# Searching films that contain silver for a target surface energy

Here there are 10 films that contain silver, and the goal is the one whose surface energy comes to 1.345 J/m², within 0.040 J/m². Each candidate is calculated separately with LDA, using Quantum ESPRESSO.

Each candidate's mean nearest-neighbour distance is already known from earlier calculations, and the table below lists them:

```
candidate       crystal structure    film  mean nearest-neighbour distance (Å)
Ag3Au(001)                   C2/m  14.7 Å                                2.789
YAg2(100)                  I4/mmm   7.3 Å                                2.857
GaAgO2(11-20)                P3m1   7.7 Å                                1.907
AgSe(010)                    C2/c   6.2 Å                                2.603
Cu3AgO2(110)                 Cmce   8.7 Å                                1.878
SrAlAg2Sb(100)               I4mm   6.7 Å                                2.702
Ag2PdSn(100)                 Pmmn   9.3 Å                                2.736
ZnAg3(010)                   C2/m   8.5 Å                                2.630
AgAu2Sn(11-20)              P-6m2   8.3 Å                                2.707
AgTcO4(001)                I4_1/a  11.1 Å                                1.837
```

So, going by earlier results for films that contain silver, a larger mean nearest-neighbour distance mostly means a higher surface energy, and that is how the candidate is chosen. Beginning with AgTcO4(001), we get a surface energy of 0.396 J/m². We're below the target, so we pick SrAlAg2Sb(100), whose mean nearest-neighbour distance of 2.702 Å is larger. That gives 0.954 J/m². The value is too low. The next choice is therefore YAg2(100), which has a larger mean nearest-neighbour distance of 2.857 Å, and its result is 1.599 J/m². Drawing a straight line through the last two points, the target should sit near a mean nearest-neighbour distance of 2.796 Å. The closest remaining candidate is Ag3Au(001), at 2.789 Å, which gives 1.333 J/m². So the search stops here, since this crystal is the one we were after, found after four runs.